Sr2HfSnO6 (P4/m): lattice parameter a against pressure

For Sr2HfSnO6 (P4/m), the lattice parameter a should be 5.7617 Å, within 0.0080 Å. Which pressure gives this? RPBE calculations in VASP 6.6.1 are used to find out. Runs are possible only at 0, 4, 8 and 12 GPa.

At 0 GPa, the first run gives 5.8175 Å. The result is too high. Recall that pressure usually shortens the lattice parameters. We therefore try 4 GPa and get 5.7576 Å. This is within the tolerance. The search ends. Between the runs, the value would be exactly 5.7617 Å at about 3.73 GPa.